Calculations with rigid-ion Morse in LAMMPS were used to determine at which strain along [001] under uniaxial stress the transverse strain of SiGeO4 (Cmmm) came to -0.84 %, within 0.08 %. The calculations were restricted to the settings -2.4, -1.2, +1.2 and +2.4 %, and no other values were accessible.

The first value obtained, at -2.4 %, was 0.86 %. Because a crystal that is stretched in one direction usually shrinks across it, and the value obtained so far was too high, the appropriate next setting was +1.2 %. It gave -0.40 %. A linear estimate from the last two runs put the target at about +2.5 %, so the next run was made at the nearest available setting, +2.4 %. It gave -0.79 %. That value was close enough to -0.84 %, and no further runs were made. In total the search took three runs.